With PET-OMat-S in UPET 0.3.1, the longitudinal speed of sound of 14 crystals of space group Pmmm is calculated in turn to find one within 0.050 km/s of 5.327 km/s. Known values of mean atomic mass for the candidates:

```
candidate,mean atomic mass (u)
Ta3Si5,85
NbAlCoNi,59
Al3Co4Ge,49
FeCoNiPd,70
NiIr,125
Fe2Co3Ni2Pt,75
MnFeCo2Ni2Pt2,92
Ti2HgSn,104
VNi4Mo,64
CoPdPtW,136
NiRu3,90
Ta2Al3Ru3,93
Al4NiCu2Ru,49
TaNbSi2,83
```

In earlier results for crystals of space group Pmmm, mean atomic mass and longitudinal speed of sound mostly move in opposite directions, a higher mean atomic mass coming with lower values of longitudinal speed of sound. The next candidate is chosen accordingly. The first candidate is NiIr, with a longitudinal speed of sound of 5.078 km/s. That is too low, so a crystal with a lower mean atomic mass comes next: Ti2HgSn, with 104 u. It gives 4.051 km/s. Ti2HgSn does not follow the rule of thumb: its result is further from the target. Other factors besides the mean atomic mass play a part, and the search continues. Since we are below the target, we move to a lower mean atomic mass and try Al4NiCu2Ru, with a mean atomic mass of 49 u. This gives 6.140 km/s. Through the last two results, a straight line meets the target near a mean atomic mass of 70 u. FeCoNiPd, with 70 u, is closest of those left and gives 5.540 km/s. By a straight line through the last two points, the target lies at a mean atomic mass near 77 u. The closest candidate left, Fe2Co3Ni2Pt at 75 u, yields 5.314 km/s. That meets the target of 5.327 km/s, and the search stops after five runs.